The biaxial strain in the (0001) plane at which WMoSeS3 (P3m1) reaches a given minimum direct gap

At what biaxial strain in the (0001) plane does the minimum direct gap of WMoSeS3 (P3m1) come to 1.571 eV, within 0.010 eV? This is answered by calculations with PBEsol, carried out in PySCF. Structural relaxation was done beforehand with PBE+D3(BJ), and the values here were calculated on those structures. Calculations exist at -0.5, 0, +0.5 and +1 %. Settings in between were not run.

The first setting tried is −0.5 %, and the result is 1.679 eV. The search started at one end of the available settings. That first value is too high, so the remaining candidates all lie on one side, and +0.5 % comes next. Its result is 1.535 eV. With the target somewhere between the results at −0.5 % and +0.5 %, the next setting is 0 %, and the result is 1.605 eV. Between the neighbouring settings 0 % and +0.5 %, the result passes through the target of 1.571 eV. Neither of the two results is within the tolerance, however, so no setting is accepted. The closest result comes from 0 % and is 1.605 eV. A linear estimate places the target at about +0.24 %.